The aim here is to find the biaxial strain in the (001) plane for which AlSb (zinc blende) has a volume per atom of 30.52 Å³, within 0.02 Å³, using PET-OMat-S calculations in UPET. Runs are limited to 0, +0.5, +1 and +1.5 %, and no intermediate settings are available.

A first calculation is made at +0.5 % and gives 30.37 Å³. Physically, stretching a crystal usually gives it more volume. As the value so far is too low, the next run was made with +1 %, which yields 30.52 Å³. With this, the target of 30.52 Å³ is met within the tolerance, and the search stops here.